Which of 12 crystals that contain silicon has a refractive index of 1.712, within 0.040? The refractive index is calculated for one candidate at a time with PBEsol in VASP.

As a starting point, the table below gives the band gap of each candidate, taken from earlier calculations.

| candidate | structure | band gap (eV) |
|---|---|---|
| SiC3 | P3m1 | 1.0 |
| ZrHfTiSiO8 | I-4 | 3.1 |
| SiGeSn2Se4S4 | C2 | 1.6 |
| MgSiO3 | R3c | 5.4 |
| Mg4SiGeO8 | P3m1 | 3.9 |
| SiGe3O8 | P2/m | 2.2 |
| ZnSiO3 | R-3c | 2.4 |
| MgSiS3 | R-3 | 1.5 |
| ZrPtSi | half-Heusler | 1.4 |
| YTaSi2O8 | I-4 | 3.4 |
| Si5SnN8 | R-3m | 2.4 |
| Si5SnN8 | F-43m | 3.3 |

Earlier results for crystals that contain silicon show that those with a larger band gap mostly have a lower refractive index. This tendency guides the choice among the candidates. The search begins with SiC3. Its refractive index is 2.707. The result lies above the target. Moving to a larger band gap, we calculate ZrHfTiSiO8 (band gap 3.1 eV) and find 2.295. Since the result is too high, the next candidate should have a larger band gap. We choose Mg4SiGeO8, with 3.9 eV, and obtain 1.734. This value agrees with the target of 1.712 within the tolerance, so this crystal is the one looked for.